### Volume per atom of Mg2SiGeO6 (Cc) as a function of strain along [010] under uniaxial stress

Which strain along [010] under uniaxial stress gives Mg2SiGeO6 (Cc) a volume per atom of 11.406 Å³ within 0.010 Å³? Calculations with r2SCAN in VASP 6.6.1 answer this. Calculations are available only at 0, +1.2, +2.4 and +3.6 %.

We start at 0 % and obtain 11.282 Å³.

The search moves to +2.4 %, because the value is too low and stretching a crystal usually gives it more volume. The result there is 11.403 Å³.

With the result this close to 11.406 Å³, within the tolerance, no further runs are needed. The search took two runs.